The goal is the biaxial strain in the (0001) plane at which Hf7CN6 (R-3m) has a density of 14.27 g/cm³, to within 0.03 g/cm³. Runs use PBEsol in VASP. Settings available for runs: -2, -1, 0, +1 and +2 %. Intermediate values are not covered.

A first run at -1 % yields 14.09 g/cm³. The value so far is too low. Since stretching a crystal usually lowers its density, the next setting is -2 %, which gives 14.27 g/cm³. The result lies within the tolerance, and the search ends after two runs.